Question: which of these 9 crystals of the CsCl type reaches a maximum zone-centre phonon frequency without LO shift of 195.6 cm⁻¹, within 4.0 cm⁻¹? I answer it by calculating candidates one by one with SevenNet-0 in SevenNet. The table below shows the volume per atom for every candidate, taken from earlier calculations.

| candidate | volume per atom (Å³) |
|---|---|
| FeNi | 11.538 |
| ZnCu | 12.977 |
| CoCu | 11.470 |
| FePt | 14.341 |
| GaCo | 11.966 |
| InSb | 27.210 |
| RuSi | 12.706 |
| FePd | 14.244 |
| NiAg | 13.993 |

Among crystals of the CsCl type, a larger volume per atom has mostly gone with a lower maximum zone-centre phonon frequency without LO shift in earlier results, and this guides my choice.

I begin with FePt and get a maximum zone-centre phonon frequency without LO shift of 163.1 cm⁻¹.

To bring the value up I need a smaller volume per atom, so I calculate GaCo (11.966 Å³) and find 193.4 cm⁻¹.

This is the crystal I was looking for, found after two runs.